Dependence of the strain normal to the plane of La3AlC (Pm-3m) on biaxial strain in the (001) plane

At which biaxial strain in the (001) plane does La3AlC (Pm-3m) attain a strain normal to the plane of -1.7 %, within 0.2 %? The question was addressed by a series of PBE calculations in VASP 6.6.1. The runs are restricted to the settings -3, -1.5, +1.5 and +3 %.

The search was started at -1.5 %, where a value of 0.9 % was obtained. Because a crystal that is stretched in a plane usually gets thinner across it, a result that is too high indicates on which side the next setting lies. +1.5 % was therefore run, giving -0.8 %.

From a straight line through the last two points, the target is expected at approximately +3.1 %, so the nearest available setting, +3 %, was used next, giving -1.7 %. The target is thus reached at +3 %, with -1.7 %, after three runs.